The question was at which biaxial strain in the (100) plane the density of Sr2TiSnO6 (I4/m) would come to 5.88 g/cm³, with a tolerance of 0.01 g/cm³. Calculations with PET-MAD-S 1.6 in UPET were used to answer it. Calculations were possible only at -1.5, -1, -0.5 and 0 %, so the search was restricted to these settings.

At 0 %, the first calculation gave 5.77 g/cm³. The result was too low, and it is known that stretching a crystal usually lowers its density. The search therefore moved to -1 %, which gave 5.84 g/cm³. From the last two runs, a linear estimate placed the target near -1.57 %. We used the closest available setting, -1.5 %, and obtained 5.88 g/cm³. That result was close enough to 5.88 g/cm³, so the search stopped after three runs.